At which biaxial strain in the (100) plane does the density of Mo4Se3S5 (Cm) reach 6.33 g/cm³, within 0.02 g/cm³? Calculations with PBE+D3(BJ) in VASP answer this. Calculations are available only at the following settings: -3.6, -2.4, -1.2 and 0 %.

We start at 0 % and obtain 5.95 g/cm³. The value so far is too low. Since stretching a crystal usually lowers its density, the next run moves to -1.2 %, which gives 6.07 g/cm³. A straight line through the last two runs reaches the target at about -3.8 %. The nearest available setting is -3.6 %, which gives 6.32 g/cm³. This lies within the tolerance of the target, so the search ends after three runs.

All runs from this section are collected in the following table in the order they were carried out.

```
strain (%)  density (g/cm³)
0                      5.95
-1.2                   6.07
-3.6                   6.32
```